### Searching crystals of space group Imm2 for a wanted minimum direct gap

The goal is a minimum direct gap of 3.00 eV, within 0.07 eV. The candidates are 12 crystals of space group Imm2. We calculate them one after the other with optB88-vdW, using CP2K 2026.2.

Here is the volume per atom for each candidate, taken from earlier calculations.

| candidate | volume per atom (Å³) |
|---|---|
| WMo3Te8 | 27.19 |
| Al2GaP3 | 20.93 |
| Ge3SnSe2S2 | 24.19 |
| InB3N4 | 11.69 |
| YScAlN3 | 11.74 |
| AlB3N4 | 10.53 |
| WMo3Se8 | 21.55 |
| YScGaN3 | 12.20 |
| GaIn2P3 | 24.73 |
| Ga5As4P | 23.45 |
| WMo3S8 | 18.49 |
| TaReMo2S8 | 18.38 |

Among crystals of space group Imm2, the minimum direct gap is mostly smaller where the volume per atom is larger. This is known from earlier results. We choose candidates with it in mind.

1. Candidate 1 is YScAlN3. We get a minimum direct gap of 1.21 eV.
2. This is too low. So we pick a crystal with a smaller volume per atom: AlB3N4, with 10.53 Å³. It gives 2.98 eV.

This matches the target of 3.00 eV. The search ends here.